### Which of the crystals that contain aluminium has the effective hole mass we are after?

In this example we search 8 crystals that contain aluminium for one with an effective hole mass of 0.179 mₑ, within 0.020 mₑ. Each candidate's effective hole mass is calculated in turn with revPBE+D3(BJ) in GPAW. Here is the minimum direct gap of each candidate, as found in earlier calculations.

\begin{tabular}{lrr}
\hline
candidate & structure & minimum direct gap (eV) \\
\hline
Al2GaAs3 & P3m1 & 1.33 \\
Al2GaSb3 & P3m1 & 0.74 \\
Al2GaP3 & P3m1 & 2.31 \\
AlH3 & R-3c & 3.07 \\
Al4Se3S & P3m1 & 2.29 \\
Al4SeS3 & P3m1 & 2.35 \\
Al2SeS & P-6m2 & 2.34 \\
Al3InN4 & P3m1 & 1.39 \\
\hline
\end{tabular}

We can use earlier results for crystals that contain aluminium here: those with a larger minimum direct gap mostly have a larger effective hole mass, so this guides the choice. The search starts with Al2SeS, for which we obtain 0.472 mₑ. Since the value is too high, we look for a smaller minimum direct gap. Al3InN4 has 1.39 eV, and its result is 0.726 mₑ. With Al3InN4, we have moved away from the target despite the rule of thumb. The minimum direct gap alone does not decide the result, and we carry on searching. We are above the target, so we go to Al2GaSb3, whose minimum direct gap is smaller at 0.74 eV. This gives 0.134 mₑ. Too low. Following the rule of thumb, we move to a larger minimum direct gap and try Al2GaAs3 (1.33 eV), which gives 0.190 mₑ. That is close enough to the target of 0.179 mₑ, so the search ends with this crystal.